For Sn (Imma), the volume per atom is to be brought to 25.78 Å³, within 0.06 Å³, by choice of biaxial strain in the (001) plane. Each run is a calculation with PBEsol in VASP. The set of settings for which results can be obtained is limited to -4.5, -3, -1.5 and 0 %.

At 0 %, the first run yields 26.87 Å³. The value so far is too high. Since stretching a crystal usually gives it more volume, the next run uses -1.5 %. It gives 26.25 Å³. A straight line through the last two runs reaches the target at about -2.6 %. The nearest available setting is -3 %, which gives 25.81 Å³. This meets the target 25.78 Å³ within the tolerance. The search ends, having taken three runs.

For reference, the runs are tabulated here in the order in which they were carried out.

```
strain (%)  volume per atom (Å³)
0                          26.87
-1.5                       26.25
-3                         25.81
```